### Identifying a crystal with a specified band gap among crystals that contain tin

We sought the crystal among 9 crystals that contain tin whose band gap is 0.8 eV, within 0.2 eV. The band gap was calculated for one candidate at a time with r2SCAN in VASP 6.6.1. The crystal structures had been relaxed beforehand with a different method, PBEsol.

For all candidates, the mean atomic mass is known in advance, as listed below.

```
candidate	structure	mean atomic mass (u)
GeSn5N8	F-43m	56
La2Sn2O7	Fd-3m	57
FeCoSn2	P2/m	88
HfSnO4	P2/c	60
Sr3Hf2SnO9	Cmmm	59
SnSiO4	P321	35
ZnNiSn2	P-3m1	90
CdSnP2	I-42d	73
Y2InPdSn4	P4/mmm	109
```

The search is guided by a trend seen in earlier results for crystals that contain tin. In these, a higher mean atomic mass is mostly accompanied by a smaller band gap. We started with Sr3Hf2SnO9, which gave 4.7 eV. The value was too high. The next candidate, Y2InPdSn4, has a higher mean atomic mass of 109 u, and it gave 0.0 eV. With the result below the target, we turned to FeCoSn2, whose mean atomic mass of 88 u is lower. It yielded 0.0 eV. Since the value was below the target, we chose a crystal with a lower mean atomic mass. The choice was CdSnP2, at 73 u, which gave 0.8 eV. It is therefore the crystal that was looked for. The search required four runs.